**Adjustment of biaxial strain in the (001) plane to reach the required volume per atom of Ti2SiGe (P2_1/m)**

For Ti2SiGe (P2_1/m), the biaxial strain in the (001) plane is varied until the volume per atom equals 15.726 Å³ within 0.010 Å³. Each run is a PET-OMat-S calculation in UPET. Only the settings -0.5, 0, +0.5 and +1 % can be run.

Starting at 0 %, the calculation gives 15.573 Å³. Value so far: too low. Known behaviour: stretching a crystal usually gives it more volume. Next setting: +1 %, result 15.732 Å³. The result meets the target of 15.726 Å³ within tolerance. The search ends after two runs.